## Search over pressure for a prescribed maximum atomic spin moment of FeCoAgPb (F-43m)

To identify the pressure giving a maximum atomic spin moment of 2.762 μB (tolerance 0.006 μB) for FeCoAgPb (F-43m), we performed PBEsol calculations in GPAW 26.7.0 at several settings. Prior to these calculations, the geometries were optimised with PBE. Runs are available at 0, 3, 6 and 12 GPa and at no other settings.

We began at 3 GPa, which yields 2.846 μB. Since the first value is above the target and its dependence on the setting is not yet known, a second run at 0 GPa was made. The result is 2.877 μB. A straight line through the last two runs reaches the target at about 11.1 GPa. The nearest available setting is 12 GPa, which gives 2.765 μB. With the target of 2.762 μB now matched within the tolerance, the search ends after three runs.